Among 14 crystals that contain niobium, find one with a mean nearest-neighbour distance of 2.5517 Å (tolerance 0.0200 Å). Calculations: LDA in VASP, one candidate per run.

The mean atomic mass is already known for each candidate:

| candidate | structure | mean atomic mass (u) |
|---|---|---|
| NbSi2 | P6_222 | 49.7 |
| TaNbW2Mo2 | Amm2 | 138.9 |
| SrTaNb2O6 | Amm2 | 55.0 |
| Nb3Ru | Fm-3m | 94.9 |
| ZrNbCN | P4/mmm | 52.5 |
| NbRe5 | Cmmm | 170.7 |
| Ba2TiNbSe6 | P-3m1 | 88.9 |
| SrNb2SnO6 | P4/mmm | 48.8 |
| Nb2W3Mo | P3m1 | 138.9 |
| Nb5MoN6 | P-6m2 | 53.7 |
| Nb3AlRhMo3 | Pmm2 | 87.1 |
| Ta5Nb | Pmmm | 166.3 |
| NbVSe4 | P-6m2 | 76.6 |
| Nb2CN | Pmmn | 53.0 |

Earlier results for crystals that contain niobium show that a higher mean atomic mass mostly goes with a larger mean nearest-neighbour distance, which guides the choice here. Starting with SrNb2SnO6: 2.1602 Å. Fell short. Next, Nb3Ru, whose mean atomic mass is higher at 94.9 u, gives 2.7456 Å. Linear estimate: the target sits at a mean atomic mass near 79.6 u. Of the remaining candidates, NbVSe4 (76.6 u) is closest, giving 2.5199 Å. Joining the last two results by a straight line, the target falls at a mean atomic mass of about 79.2 u. Next is Nb3AlRhMo3, at 87.1 u: 2.5591 Å. It matches 2.5517 Å, which ends the search after four runs.